A search among crystals of space group P3m1 for a given minimum direct gap

The goal is a minimum direct gap of 0.936 eV, within 0.030 eV. We test 9 crystals of space group P3m1 one by one, using WC in GPAW.

We already know the mean atomic mass of all candidates. The table shows it.

```
candidate,mean atomic mass (u)
MgHgTeSe,107.9
BeSnSeS,59.7
AlIn2As3,80.2
ScInPN,51.2
MgZnCdTe3,97.5
BaTiSe3,84.4
AgGaS2,60.4
InAlN2,42.5
AlBP2,24.9
```

In earlier results for crystals of space group P3m1, a smaller minimum direct gap mostly comes with a higher mean atomic mass. Candidates are chosen with this in mind. A first calculation, for AlBP2, gives 1.214 eV. This is too high, so a crystal with a higher mean atomic mass is next: InAlN2, with 42.5 u. It gives 0.928 eV. The result is close enough to 0.936 eV, so this is the crystal looked for.